**Locating a crystal with a specified formation energy among crystals of space group I-42m**

Calculations with r2SCAN in the unnamed code were made, one candidate at a time, to find which of 14 crystals of space group I-42m reached a formation energy of -1.29 eV/atom, within 0.10 eV/atom.

The volume per atom of each candidate was already known from earlier calculations and is listed below.

| candidate | volume per atom (Å³) |
|---|---|
| Sc2CuAgS4 | 22.343 |
| Ga4Sn3Pb | 23.788 |
| Hf3TiO8 | 10.894 |
| InAgHg2Te4 | 34.783 |
| Cu2HgSiSe4 | 22.516 |
| Si2GeSn5 | 29.470 |
| Mg2GaCuSe4 | 24.014 |
| KMg2GaS4 | 23.214 |
| LaGa2BiO6 | 11.631 |
| ZnCu2GeTe4 | 27.200 |
| In4GeSb2Se | 32.467 |
| Cu2ZnSnSe4 | 23.105 |
| BaCaTi2O6 | 12.048 |
| BaSrZr2O6 | 14.388 |

For crystals of space group I-42m, a larger volume per atom had mostly coincided with a higher formation energy in earlier results, so candidates were selected with this in mind.

1. First, Mg2GaCuSe4 was calculated, with a result of -0.99 eV/atom.
2. To bring the value down, the search moved to a smaller volume per atom: Sc2CuAgS4, with 22.343 Å³, gave -1.34 eV/atom.

This was the crystal that had been sought, and the search ended there.